# Setting the band gap of LaGaO3 (Imma) by biaxial strain in the (010) plane

The aim is to find the biaxial strain in the (010) plane at which LaGaO3 (Imma) has a band gap of 3.30 eV to within 0.01 eV, using PBEsol in VASP. Only -0.75, 0, +0.75 and +1.5 % can be used as settings for the runs.

At +0.75 % the result is 3.39 eV. That is too high, and one run does not show which way to go, so we tried +1.5 % next, which gives 3.30 eV. That is within the tolerance of the target, so the search stops here.